**Locating the share of W replaced by Ta at which WB (I4_1/amd) reached the desired lattice parameter a**

In this section, the share of W replaced by Ta was sought at which the lattice parameter a of WB (I4_1/amd) reached 3.103 Å to within 0.001 Å. The runs were made with LDA in the unnamed code. Only the settings 0, 5, 12.5 and 25 % were open to calculation.

Starting at 12.5 %, the calculation gave 3.108 Å. As the result lay above the target and the direction was not yet known, a second run was made at 5 %. This gave 3.103 Å. With this value inside the tolerance, the search was complete after two runs.